The aim is to find the share of Cd replaced by Mg at which CdS (wurtzite) has a mean nearest-neighbour distance of 2.4534 Å, to within 0.0010 Å. Each trial setting is calculated with PBEsol+D3 using SIESTA 5.4.2. Runs are available at 0, 16.7, 66.7, 83.3 and 100 % and at no other settings.

A first calculation at 83.3 % returns 2.4502 Å.

The value lies below the target. One point does not show the direction of change, so we try 66.7 % next and get 2.4531 Å. The result is close enough to the target of 2.4534 Å, and no further runs are needed.